Ti2AlN (P6_3/mmc): adjusting biaxial strain in the (0001) plane to reach a set volume per atom

At what biaxial strain in the (0001) plane does Ti2AlN (P6_3/mmc) have a volume per atom of 12.44 Å³, within 0.04 Å³? PBEsol runs in the unnamed plane-wave code are used to find out. The available settings are -2.4, -1.2, 0, +1.2 and +2.4 %, and nothing in between can be run.

Run one: 0 %, giving 12.88 Å³. Because stretching a crystal usually gives it more volume, a value that is too high calls for a move toward -1.2 %. There the result is 12.66 Å³. Drawing a straight line through the last two results puts the target at about -2.4 %. The run at -2.4 %, the nearest setting, gives 12.45 Å³. Close enough to 12.44 Å³. The search stops after three runs.